Which of 11 crystals that contain cadmium has an effective electron mass of 0.21 mₑ, within 0.01 mₑ? We calculate the effective electron mass for one candidate at a time, with PBEsol in Quantum ESPRESSO. Earlier work gives us the band gap for all candidates. The table collects them.

```
candidate          band gap (eV)
Ca3MgCdO5 (Imm2)           2.328
ZnCdW2O8 (P2)              2.887
Cd3HgSeS3 (P3m1)           0.261
Mg3CdO4 (Pm-3m)            1.030
MgZn3CdTe5 (R3m)           0.943
MgCdO2 (Pmmn)              1.037
Mg3Cd3SeS5 (P3m1)          1.578
MgCd2HgS4 (I-42m)          1.088
MgCdGeSnO6 (R3)            2.001
Cd2SiGeN4 (P2_1)           1.360
ZnCd4Te4Se (R3m)           0.378
```

Among crystals that contain cadmium, a larger band gap mostly goes with a larger effective electron mass, as earlier results show. This guides our next pick. Candidate one is MgZn3CdTe5. The calculation gives 0.09 mₑ. We need a higher value, so we move to a larger band gap. MgCd2HgS4 has 1.088 eV and gives 0.14 mₑ. This is too low. So we pick a crystal with a larger band gap: Cd2SiGeN4, with 1.360 eV. It gives 0.22 mₑ. This crystal fits the target of 0.21 mₑ. We end the search here.